In this exercise, we look for the biaxial strain in the (0001) plane at which Si7Sn (R3m) has a density of 2.969 g/cm³, to within 0.008 g/cm³. The calculations use PET-OMAD-S in UPET. Keep in mind that runs exist for -2, -1, 0, +1 and +2 % only.

The first run, at 0 %, gives 3.031 g/cm³. So far the value is too high. Since stretching a crystal usually lowers its density, the next run uses +1 %, which gives 2.988 g/cm³. The last step went the right way but not far enough, so we go on to +2 %. It gives 2.946 g/cm³. Between +1 % and +2 % there is no other setting to try, and the target of 2.969 g/cm³ falls between their results. Neither result is within the tolerance. We report +1 % as the closest, with 2.988 g/cm³, and note that a straight line between the two results crosses 2.969 g/cm³ at about +1.5 %.